To find a crystal among 14 crystals that contain oxygen with a volume per atom of 10.4 Å³ (within 0.2 Å³), candidates were calculated one after another at the rigid-ion Morse level using LAMMPS 22 Jul 2025. The table below gives the known mean atomic mass for all candidates.

| candidate | mean atomic mass (u) |
|---|---|
| ZnCu2SnO4 (P-3m1) | 46.90 |
| ZnGeO3 (R-3) | 37.20 |
| BaSnO3 (I4/mcm) | 60.81 |
| Zn2Sn3O8 (P6_3mc) | 47.30 |
| MnSiO3 (R-3) | 26.20 |
| Ti2SiSnO8 (Pmmm) | 30.88 |
| Mg2ScAl3O8 (R-3m) | 21.61 |
| CaMgSi2O6 (C2/c) | 21.65 |
| SrCaZrTiO6 (F-43m) | 36.28 |
| MgZnGe2O6 (R3) | 33.09 |
| Sr7CaZr8O24 (Pm-3m) | 44.18 |
| BaZrO3 (P6_3/mmc) | 55.31 |
| TiSi3O8 (C2/m) | 21.68 |
| TiSi2SnO8 (I-4m2) | 29.23 |

For crystals that contain oxygen, earlier results indicate that the volume per atom is mostly larger where the mean atomic mass is higher. We use this to guide the choice.

The search starts with MnSiO3, which yields a volume per atom of 9.8 Å³.

The value lies below the target, and the next candidate, Ti2SiSnO8, has a higher mean atomic mass of 30.88 u. It yields 10.3 Å³.

The search therefore ends with this crystal, which is the one that was sought.